**Searching crystals of space group C2/m for a chosen Drude plasma energy**

Which of 9 crystals of space group C2/m has a Drude plasma energy of 6.087 eV, within 0.100 eV? The Drude plasma energy is calculated with PBEsol in VASP 6.6.1, one candidate at a time. The Fermi velocity of every candidate is known from previous calculations. Here they are.

| candidate | mean Fermi velocity (×10⁵ m/s) |
|---|---|
| Co2NiPt | 2.96 |
| AgIrRu2 | 3.00 |
| TaNbW2 | 6.60 |
| NiRu | 3.26 |
| AlCo2Ni | 2.10 |
| Cu2AgPt | 7.05 |
| Na | 10.02 |
| RhRu | 5.12 |
| NiPtRu2 | 3.05 |

The choice of candidates draws on a trend seen in crystals of space group C2/m. There, a higher Fermi velocity mostly goes with a higher Drude plasma energy. Starting with TaNbW2, we get 7.940 eV. The result is too high. The next pick is AlCo2Ni, with a lower Fermi velocity of 2.10 ×10⁵ m/s. It returns 5.062 eV. A straight line through the last two results puts the target at a Fermi velocity of about 3.70 ×10⁵ m/s. Of the candidates left, NiRu comes nearest, at 3.26 ×10⁵ m/s. It gives 5.995 eV. The result falls within the tolerance. This is the crystal the search set out to find.